## Step by step: reaching a chosen lattice parameter c in Sr2ZrSnO6 (P4/mmm) by changing the pressure

Using PBEsol in VASP 6.6.1, we calculate the lattice parameter c of Sr2ZrSnO6 (P4/mmm) at several settings of the pressure, looking for the one that gives 4.0947 Å within 0.0040 Å. Runs are available at 0, 3, 6, 9 and 12 GPa and at no other settings.

Starting at 0 GPa, the calculation returns 4.1174 Å. Our current value is too high. Because pressure usually shortens the lattice parameters, the next run uses 6 GPa, and the result is 4.0693 Å. From a linear estimate through the last two runs we get about 2.8 GPa, so we run at the nearest available setting, 3 GPa. It gives 4.0924 Å. That is within the tolerance, and no further runs are needed.